Among 13 crystals of space group Cm, which one has an effective hole mass of 0.92 mₑ, within 0.04 mₑ? r2SCAN calculations in VASP are run for one candidate at a time.

Band gap for each candidate, from earlier calculations:

| candidate | band gap (eV) |
|---|---|
| Mg3Zn2CdTe6 | 2.10 |
| Ag2HgSiSe3O | 0.41 |
| Mg3CdS4 | 3.21 |
| Mg5PbTeSe4S | 1.86 |
| MgCd2HgTe2S2 | 0.48 |
| NaLiTaNbSe6 | 1.06 |
| HfTi3O8 | 2.68 |
| Al5GaP4N2 | 0.60 |
| Al2GaCd3As3Se3 | 1.31 |
| Mg2ZnCdSe2S2 | 1.08 |
| Ca4I5Br3 | 4.03 |
| AlGa4InAs5P | 1.00 |
| Zr3Hf3S2N6O | 1.57 |

Among crystals of space group Cm, those with a larger band gap mostly have a larger effective hole mass. The search uses this. First candidate: Al2GaCd3As3Se3, with 0.22 mₑ. Below the target. A larger band gap is needed, so HfTi3O8 comes next, with 2.68 eV. Its result is 2.67 mₑ. A straight line through the last two results puts the target at a band gap of about 1.70 eV. Of the candidates left, Zr3Hf3S2N6O comes nearest, with 1.57 eV. It gives 0.63 mₑ. The last two results, joined by a straight line, point to a band gap of about 1.73 eV. Mg5PbTeSe4S, at 1.86 eV, is the closest left. It gives 0.90 mₑ. This is the crystal searched for. The search ends.